Among 14 crystals that contain nitrogen, the workflow searches for one with a longitudinal speed of sound of 5.3 km/s within 0.2 km/s. The longitudinal speed of sound is obtained from SevenNet-0 calculations in SevenNet, one candidate at a time.

For all candidates, the mean atomic mass is available before the search begins. The values are as follows.

| candidate | structure | mean atomic mass (u) |
|---|---|---|
| Sc3Al2InN6 | Cm | 32.31 |
| Sc4AlGaN6 | P4/mmm | 30.05 |
| Hf2Nb3N5 | I4/mmm | 70.57 |
| InN | zinc blende | 64.41 |
| Ta2NbN3 | P-6 | 82.80 |
| ScGa3N4 | Pm-3m | 38.77 |
| ScAl2N3 | I-4m2 | 23.49 |
| HfTa2CN2 | P3m1 | 96.74 |
| BaZnNF | P4/nmm | 58.93 |
| ZrWN2 | P-3m1 | 75.77 |
| Hf3TaW2N6 | P-6 | 97.35 |
| ZrWN2 | P3m1 | 75.77 |
| WMoN2 | Pmm2 | 76.95 |
| YGa3N4 | Pm-3m | 44.26 |

Previous results for crystals that contain nitrogen point to a common trend, in which candidates with a higher mean atomic mass mostly have a lower longitudinal speed of sound. This trend is used to pick the next candidate. Starting with Hf2Nb3N5, the calculated longitudinal speed of sound is 6.4 km/s. The result is above the target. The search therefore moves to a crystal with a higher mean atomic mass, Ta2NbN3 (82.80 u), which gives 5.8 km/s. The last two results, joined by a straight line, meet the target at a mean atomic mass of about 92.99 u. Of the remaining crystals, HfTa2CN2 (96.74 u) is closest. It gives 5.4 km/s. With this result inside the tolerance, the crystal is identified, and the workflow stops after three runs.